We have 13 crystals of space group R3m and want the one whose mean nearest-neighbour distance is 1.902 Å, give or take 0.030 Å. Each candidate is calculated separately with PBEsol in VASP.

The mean atomic mass is already known for every candidate, as listed below.

```
candidate,mean atomic mass (u)
GaIn3As3P,83.7
GeSnSeS,75.6
HfNbSiC,77.9
Cd5TeSe2S2,91.2
Cd5TeSeS3,86.5
Al3GaIn3P7,50.9
Ge2SnC,69.0
B5As4N,36.8
LiAsSe2,60.0
TlAgSe2,117.5
Al2GaInP4,45.3
LiMgMn3ZnO8,27.8
Si3Ge6Sn5,79.5
```

For crystals of space group R3m, previous results suggest that the mean atomic mass and the mean nearest-neighbour distance tend to rise together. So a candidate with a higher mean atomic mass is likely to have a larger mean nearest-neighbour distance as well. The first candidate is GaIn3As3P, and its mean nearest-neighbour distance comes out at 2.545 Å. To bring the value down, the next candidate needs a lower mean atomic mass. That is LiMgMn3ZnO8, with 27.8 u, which gives 1.916 Å. So this crystal is the one, found after two runs.